# Crystals that contain carbon screened by band gap

Our candidates are 14 crystals that contain carbon. The goal is a band gap of 3.7 eV, within 0.2 eV. Each calculation uses PBEsol+D3 in SIESTA and covers one crystal.

From earlier calculations, each candidate has a known mean nearest-neighbour distance. The table collects them.

```json
[
  {"candidate": "SnH5CI3N2", "structure": "Amm2", "mean nearest-neighbour distance (Å)": 1.6898},
  {"candidate": "SnH5CIBr2N2", "structure": "Pm", "mean nearest-neighbour distance (Å)": 1.6133},
  {"candidate": "MgCO3", "structure": "R-3c", "mean nearest-neighbour distance (Å)": 1.4573},
  {"candidate": "CO2", "structure": "P3_121", "mean nearest-neighbour distance (Å)": 1.3987},
  {"candidate": "CO2", "structure": "P4_12_12", "mean nearest-neighbour distance (Å)": 1.3803},
  {"candidate": "CdCO3", "structure": "R-3c", "mean nearest-neighbour distance (Å)": 1.4962},
  {"candidate": "CO2", "structure": "C2/c", "mean nearest-neighbour distance (Å)": 1.3781},
  {"candidate": "Na2CO3", "structure": "P6_3/mmc", "mean nearest-neighbour distance (Å)": 1.6860},
  {"candidate": "BaCO3", "structure": "R-3c", "mean nearest-neighbour distance (Å)": 1.5731},
  {"candidate": "K2CaC2O6", "structure": "R-3m", "mean nearest-neighbour distance (Å)": 1.6621},
  {"candidate": "SiPbCS", "structure": "R3m", "mean nearest-neighbour distance (Å)": 2.0394},
  {"candidate": "CaCO3", "structure": "R-3c", "mean nearest-neighbour distance (Å)": 1.5071},
  {"candidate": "CaCdC2O6", "structure": "R-3", "mean nearest-neighbour distance (Å)": 1.5040},
  {"candidate": "Si2PbC3", "structure": "P3m1", "mean nearest-neighbour distance (Å)": 1.9329}
]
```

Earlier results for crystals that contain carbon link the two properties the opposite way: a larger mean nearest-neighbour distance mostly comes with a smaller band gap. This holds for crystals that contain carbon, and we use it to guide the choice. First candidate: CO2 (C2/c). Its band gap is 6.7 eV. This is too high, so we go to a crystal with a larger mean nearest-neighbour distance. That is SnH5CIBr2N2, with 1.6133 Å. Its result is 1.1 eV. Using a straight line through the last two results, we aim for a mean nearest-neighbour distance near 1.5041 Å. The best match left is CaCdC2O6, at 1.5040 Å. It gives 3.6 eV. The search is over after three runs: this crystal is the one we were looking for.